## Dependence of the minimum direct gap of CdS (NiAs type) on the biaxial strain in the (11-20) plane

Calculations with rSCAN, performed in Quantum ESPRESSO 7.5, are used to find the biaxial strain in the (11-20) plane at which CdS (NiAs type) has a minimum direct gap of 0.623 eV, allowing a deviation of 0.010 eV. Before these calculations, the structures had been relaxed with PBE. Calculations are available only at the settings 0, +1, +2 and +3 %.

The first run, at 0 %, gives 0.904 eV. First run: extreme setting, value too high. Only the settings on one side remain, so +1 % comes next. Result: 0.804 eV.

A straight line through the last two runs reaches the target at about +2.8 %. The nearest available setting is +3 %, which gives 0.620 eV. The result falls within the tolerance, which ends the search after three runs.

All of the runs described so far are collected in the following table in the order in which they were made.

```
strain (%)  minimum direct gap (eV)
0                             0.904
1                             0.804
3                             0.620
```